This section finds the biaxial strain in its plane that gives PtSnSe2S2 (single layer) a band gap of 0.95 eV, within 0.01 eV. All runs used RPBE as implemented in PySCF. Before these calculations, the structures were relaxed with PBE. Only -1.2, 0, +1.2 and +2.4 % are available as settings for the runs.

Starting at 0 %, we obtain 1.03 eV. The value exceeds the target. A second run at +2.4 % gives 1.16 eV. A straight line through the last two runs reaches the target at about -1.5 %. The nearest available setting is -1.2 %, which gives 0.95 eV. This meets the target within the tolerance. The search required three runs.